Identification among crystals that contain tin of a crystal with a given maximum zone-centre phonon frequency without LO shift

From a set of 10 crystals that contain tin, a crystal with a maximum zone-centre phonon frequency without LO shift of 855.13 cm⁻¹ (tolerance 20.00 cm⁻¹) is sought. The calculations are carried out with MACE-MPA-0 in MACE, for one candidate at a time.

The table below shows the bulk modulus of each candidate, as obtained in earlier calculations.

```
candidate  structure  bulk modulus (GPa)
CoNiSn2        P-3m1               112.9
Ni3Ag3Sn2       Amm2                98.7
NaLaSn2O6       Pmm2               144.9
Mn3Fe3Sn2      P-6m2                73.1
HfSi2SnO8       Immm               226.1
AuSn       NiAs type                73.3
TaSi5SnC5         Cm               158.4
Ag3Pd3Sn2      P-6m2                96.8
InNi6Sn       P4/mmm               160.5
Ge3Sn3As8       R-3m                53.1
```

The search is guided by earlier results for crystals that contain tin: in these, a higher bulk modulus is mostly accompanied by a higher maximum zone-centre phonon frequency without LO shift.

Calculated first, AuSn gives a maximum zone-centre phonon frequency without LO shift of 142.71 cm⁻¹.

With the value too low, HfSi2SnO8 is chosen next for its higher bulk modulus of 226.1 GPa. The calculation returns 844.93 cm⁻¹.

The result is within the tolerance, and the search ends with this crystal.